The task is to find the biaxial strain in the (001) plane that gives Pt (fcc) a volume per atom of 15.57 Å³. The result may differ from the target by 0.01 Å³. Each run uses PBE in GPAW. Calculations are available only at -1.5, -1, -0.5 and 0 %.

The search starts at 0 %. The result is 15.61 Å³.

The last value was too high. It is known that stretching a crystal usually gives it more volume. We therefore try -0.5 %. With this setting the result is 15.57 Å³.

The result falls inside the tolerance. The search is complete.